For Ge3SnSe3S (Pmm2), the strain along [001] under uniaxial stress is varied until the mean nearest-neighbour distance comes to 2.6827 Å within 0.0010 Å, with each run calculated by PBEsol in GPAW. At present, the calculations can be carried out at -1.5, -0.75, 0, +0.75 and +1.5 % only.

The first run, at +1.5 %, gives 2.6605 Å. Too low at the extreme setting means the remaining settings are all on one side. The next run uses +0.75 % and returns 2.6657 Å. A straight line through the last two runs reaches the target at about -1.70 %. The nearest available setting is -1.5 %, which gives 2.6827 Å. Being within the tolerance, this result concludes the search.

Listed here, in the order they were made, are all the runs covered in this report.

| strain (%) | mean nearest-neighbour distance (Å) |
|---|---|
| 1.5 | 2.6605 |
| 0.75 | 2.6657 |
| -1.5 | 2.6827 |